**Searching crystals that contain molybdenum for a crystal with a given formation energy**

We search 12 crystals that contain molybdenum for one with a formation energy of -0.28 eV/atom, within 0.04 eV/atom, and calculate the formation energy with LDA in GPAW for one candidate at a time.

Earlier calculations give the mean nearest-neighbour distance for each candidate, as the table lists.

| candidate | structure | mean nearest-neighbour distance (Å) |
|---|---|---|
| TiMo | C2/m | 2.63 |
| WMoGeC | P3m1 | 2.28 |
| CaMoS4 | I4_1/a | 2.29 |
| WMo | R-3m | 2.68 |
| ReMoSe2S2 | P3m1 | 2.41 |
| ZrNbMoC2 | R3m | 2.16 |
| Ta3Mo5 | Im-3m | 2.73 |
| MoTeS | P6_3mc | 2.49 |
| Nb2WMo | P2/m | 2.74 |
| AlMo2 | fluorite | 2.54 |
| Ti2MoSiC2 | P-6m2 | 2.18 |
| Nb3AlPtMo3 | Pmm2 | 2.56 |

Among crystals that contain molybdenum, a larger mean nearest-neighbour distance mostly goes with a higher formation energy, according to earlier results. The search uses this to pick candidates.

Our first calculation, for TiMo, yields a formation energy of -0.09 eV/atom.

Too high. We therefore turn to Nb3AlPtMo3, whose mean nearest-neighbour distance is smaller at 2.56 Å, and obtain -0.26 eV/atom.

The result identifies this crystal as the one sought, which completes the search.